### A search by band gap among crystals that contain caesium

Which of these 8 crystals that contain caesium has a band gap of 2.49 eV, within 0.10 eV? Each candidate is calculated in turn, with HSE06 in VASP. A relaxation with PBEsol preceded these calculations. Known beforehand: the mean atomic mass of every candidate.

```
candidate	mean atomic mass (u)
Cs2WI6 (Fm-3m)	135
Cs2AlInBr2Cl4 (I4/mmm)	71
Cs2MnHF5 (I4mm)	46
CsNa3I4 (Pm-3m)	89
Cs2AgAsCl6 (Fm-3m)	66
Cs2PtC2 (P-3m1)	97
CsAsF6 (R-3)	40
Cs2TiAg2S4 (P4_2/mcm)	73
```

Among crystals that contain caesium, earlier results link the two properties. When the mean atomic mass is higher, the band gap is mostly smaller. The choice follows this.

First candidate: Cs2MnHF5, giving 4.83 eV.

Since the result is too high, the next candidate has a higher mean atomic mass. This is Cs2TiAg2S4, with 73 u. Its result: 2.35 eV.

Draw a straight line through the last two results. The target falls at a mean atomic mass of roughly 71 u. Next: Cs2AlInBr2Cl4, with 71 u. It gives 3.05 eV.

Summary of the search. Expected range of the mean atomic mass: 71 u to 73 u. Untried candidates in that range: none. Closest result: Cs2TiAg2S4, with 2.35 eV. The search ends without finding the wanted crystal.